# A wanted effective hole mass among crystals of four elements

Here 14 crystals of four elements are searched for an effective hole mass of 1.9 mₑ, within 0.1 mₑ. r2SCAN runs in VASP 6.6.1 take them one after another.

The band gap of every candidate is known from earlier calculations and listed below.

```
candidate	structure	band gap (eV)
HfTiPb3O7	I4mm	1.7
KLiSn4I10	I422	1.7
ScAl3Ga4N8	Pm	3.2
Cs3Mg3Br7Cl2	C2/m	4.7
HfGeSn2N4	Cm	1.5
MgCdB4H16	Cmm2	5.0
Cs2AgSbBr6	Fm-3m	1.1
In2CdSe2S2	C2	1.7
Na2SrSiS4	I-42m	3.6
CaZrAl2O6	P4/mmm	2.2
Sc2TaNbO8	P1	3.5
Sc4GaIn2N7	I4mm	0.6
Cd5Hg3SeS7	P3m1	0.4
Ga2InAsP2	Cc	1.3
```

For crystals of four elements, a larger band gap has mostly come with a larger effective hole mass in earlier results, and the choice uses this.

First up: ScAl3Ga4N8. Result: 0.8 mₑ. The last result is below the target, so the search moves to a larger band gap. Cs3Mg3Br7Cl2, with 4.7 eV, gives 1.3 mₑ. Below target, so MgCdB4H16 is chosen for its larger band gap of 5.0 eV. It yields 1.9 mₑ. The search ends here, after three runs. This crystal is the one sought.